Calculations with HSE06@PBE in GPAW 26.7.0 are used to identify the biaxial strain in the (0001) plane that brings the minimum direct gap of SiO2 (P3_121) to 7.746 eV, within 0.009 eV. The crystal structures used in these calculations had previously been relaxed with PBE. For this purpose, computations are limited to the values -2, -1, 0, +1 and +2 %.

The first run, at 0 %, gives 7.834 eV. The value exceeds the target, but one run gives no indication of the direction to take. A second run at +1 % gives 7.788 eV.

The last two runs, joined by a straight line, indicate the target at roughly +1.9 %. The closest setting that can be used is +2 %, where the result is 7.740 eV. The value falls within the accepted tolerance, which brings the search to an end after three runs.